**A search over silicon-doped crystals for a set substitution energy**

The task is to find, among 9 silicon-doped crystals, a crystal whose substitution energy is -1.015 eV. A deviation of 0.200 eV is allowed. The calculations use PET-OMat-S in UPET 0.3.1, one crystal after another.

We already know the change in volume per atom of every candidate from earlier calculations. The values are as follows.

| candidate | crystal structure | defect | change in volume (%) |
|---|---|---|---|
| TiPdGe | P-62m | Si-doped, cell of 27 atoms | -0.50 |
| Sc3Te3N | P-62m | Si-doped, cell of 28 atoms | 2.33 |
| AlN | rock salt | Si-doped, cell of 54 atoms | -0.78 |
| Al3Ga5N8 | P3m1 | Si-doped, cell of 48 atoms | -0.99 |
| AlGa7N8 | Cm | Si-doped, cell of 48 atoms | 3.32 |
| FeNi3 | Cu3Au type | Si-doped, cell of 32 atoms | 0.10 |
| In2SbP | P3m1 | Si-doped, +0.5% biaxial strain in the (0001) plane, cell of 36 atoms | -0.63 |
| ScAl3C3 | P6_3/mmc | Si-doped, cell of 42 atoms | -0.63 |
| LiMgP | half-Heusler | Si-doped, cell of 48 atoms | 0.58 |

To choose, we look at earlier results for silicon-doped crystals. There, a higher substitution energy mostly goes with a larger change in volume per atom. First we calculate Si-doped In2SbP. This gives 0.658 eV. The value is above the target. The next candidate should have a smaller change in volume per atom. We take Si-doped Al3Ga5N8, whose change in volume per atom is -0.99 %. The result is -0.963 eV. This crystal is the one we were looking for.